For AlGaInP3 (P3m1), which biaxial strain in the (11-20) plane gives a minimum direct gap of 1.08 eV, within 0.01 eV? Each run is an LDA calculation in GPAW. Structures: relaxed first with PBEsol, a separate method. The calculations can be done at 0, +0.75, +1.5 and +2.25 % and at no other setting.

A first calculation at +2.25 % yields 0.79 eV.

The first run used a setting at one end of the range. Its result was too low. Only settings on one side remain. The next run uses +1.5 % and gives 0.92 eV.

The last two runs define a straight line. It hits the target near +0.58 %. The run at +0.75 %, the nearest setting, gives 1.03 eV.

The step was in the right direction. It was too small. At 0 % the value is 1.08 eV.

That meets the tolerance, and the search stops after four runs.